### Search among crystals that contain manganese for a given Fermi velocity

The aim is to find which of 14 crystals that contain manganese has a Fermi velocity of 4.948 ×10⁵ m/s, within 0.200 ×10⁵ m/s. The Fermi velocity is calculated with r2SCAN+rVV10 in VASP, one candidate at a time. Structural relaxation preceded these calculations and was done with PBEsol.

Known values of the mean atomic mass for the candidates:

| candidate | mean atomic mass (u) |
|---|---|
| MnAlAgPt (F-43m) | 96 |
| MnFeCoNi (Pmm2) | 57 |
| MnFeNiPt (P4mm) | 91 |
| MnFeTe2 (P-3m1) | 91 |
| MnCo3 (P4/mmm) | 58 |
| MnZn2Au (P4/mmm) | 96 |
| MnWSi2 (Amm2) | 74 |
| MnAgPtSn (F-43m) | 119 |
| MnWB2 (Amm2) | 65 |
| Mn2AsCl (P3m1) | 55 |
| MnFeNi (I4mm) | 56 |
| MnWC2 (Amm2) | 66 |
| MnCdCoSi (P4mm) | 64 |
| Mn3Pd (Cu3Au type) | 68 |

Earlier results for crystals that contain manganese show that those with a higher mean atomic mass mostly have a higher Fermi velocity, which guides the choice.

The search begins with MnZn2Au, at 5.500 ×10⁵ m/s.

This is too high, so a crystal with a lower mean atomic mass is next: MnFeNiPt, at 91 u. It gives 4.867 ×10⁵ m/s.

This lies within tolerance, so this crystal is the one sought.